# Identification of a crystal of prescribed Young's modulus among crystals of space group Pm

The question is which of 14 crystals of space group Pm has a Young's modulus of 62 GPa, within 3 GPa. Candidates were calculated one after another with SevenNet-0 using SevenNet.

For each candidate, the mean nearest-neighbour distance is known from previous calculations and is shown in the table below.

| candidate | mean nearest-neighbour distance (Å) |
|---|---|
| NiPt5Si5Ge | 2.429 |
| Ni6Pt2Si7Ge | 2.332 |
| Pd3IrSi3Ge | 2.456 |
| BaSr2PbHF7 | 2.463 |
| Li4MgZnSiGeO8 | 1.815 |
| Mg3Zn2CdO6 | 2.007 |
| La3In4BiO12 | 2.229 |
| ZrSi2GeO8 | 1.849 |
| Al4CoNiPt2 | 2.485 |
| Co3PdSi2Ge2 | 2.336 |
| CoPtSiGe | 2.345 |
| Zr4Pt3RuSi4 | 2.577 |
| Ni3PdGe4 | 2.400 |
| Hg4Se3S | 2.657 |

The selection was guided by earlier results for crystals of space group Pm, in which a larger mean nearest-neighbour distance is mostly accompanied by a lower Young's modulus.

First, La3In4BiO12 was calculated, yielding a Young's modulus of 125 GPa. The target having been exceeded, BaSr2PbHF7 was chosen for its larger mean nearest-neighbour distance of 2.463 Å. Its calculation gave 61 GPa. This crystal was therefore identified as the one sought, after two runs.